### Search among crystals that contain indium for a given elastic constant C33

This search looked for a crystal among 13 crystals that contain indium whose elastic constant C33 came to 191 GPa within 10 GPa, calculating each candidate in turn with MACE-MPA-0 in MACE 0.3.16.

The following table gives the mean nearest-neighbour distance of the candidates, as found in earlier calculations.

```
candidate            mean nearest-neighbour distance (Å)
InFe2Co4Sb (R-3m)                                  2.549
AlIn3SbN3 (R3m)                                    2.121
MgHfIn2O6 (P-6m2)                                  2.060
In2Fe3Mo3 (R-3m)                                   2.631
Al3In2BN6 (P3m1)                                   1.854
La4InTe3 (I4/mmm)                                  3.250
Ga2InAsP2 (P3m1)                                   2.448
AlInSbN (R3m)                                      2.170
SrAlInO4 (R3m)                                     2.041
In5SbAs4 (R3m)                                     2.696
In3Rh2 (P-3m1)                                     2.748
LiMg2Sc3In2 (P-4m2)                                3.031
LiMg2InS4 (I-42m)                                  2.463
```

For crystals that contain indium, earlier results showed that the elastic constant C33 was mostly lower where the mean nearest-neighbour distance was larger. The search made use of this. Calculation began with AlIn3SbN3, whose elastic constant C33 came out at 178 GPa. Since the value was below the target, the search moved to a smaller mean nearest-neighbour distance with SrAlInO4, at 2.041 Å, which gave 245 GPa. A result that high called for a larger mean nearest-neighbour distance. The next candidate, MgHfIn2O6, with a mean nearest-neighbour distance of 2.060 Å, gave 192 GPa. This crystal met the tolerance, and the search stopped after three runs.